Searching among crystals that contain tantalum for a particular shear modulus

Among 12 crystals that contain tantalum, I looked for a shear modulus of 173 GPa to within 3 GPa, calculating one candidate at a time with PET-OMAD-S in UPET. For each candidate, the formation energy is known from earlier calculations. Here are the values.

```
candidate   structure  formation energy (eV/atom)
Ti2TaNbSi8       Amm2                     -0.5777
Ta2NbCN2        P-6m2                     -1.0218
Ta2WSi6          C222                     -0.5063
Ta3VC2N2         P3m1                     -0.8183
Hf2Ta2NbC5       Imm2                     -0.8454
TaPt2W5         P-4m2                     -0.0722
TaZnSb2           R3m                      0.5764
Ti2TaRu3         Cmmm                     -0.6150
TaMo3C4          Cmmm                     -0.1056
TaAsP          P4/mmm                     -0.4498
TaMoN           I-4m2                     -0.7563
TaW3C4          Pm-3m                     -0.0049
```

To pick the next candidate, I leaned on a pattern seen in earlier results for crystals that contain tantalum: where the formation energy is higher, the shear modulus is mostly lower. I began with TaMoN and got 141 GPa. That is too low, so next comes a crystal with a lower formation energy: Ta2NbCN2, with -1.0218 eV/atom. It gives 174 GPa. This is the crystal I was looking for, and the search ends after two runs.